## In search of the right biaxial strain in the (001) plane: the density of SiO2 (rutile)

At which biaxial strain in the (001) plane does the density of SiO2 (rutile) reach 4.190 g/cm³, within 0.010 g/cm³? Calculations with PET-OMat-S in UPET are used to answer this question. Within this study, a crystal can be computed at -2, -1, 0, +1 and +2 % only.

Starting at 0 % gives a value of 4.131 g/cm³. It is well established that stretching a crystal usually lowers its density. As the current result was too low, the setting −1 % was the sensible next choice, and it returned 4.192 g/cm³. The result falls within the tolerance, which concludes the search.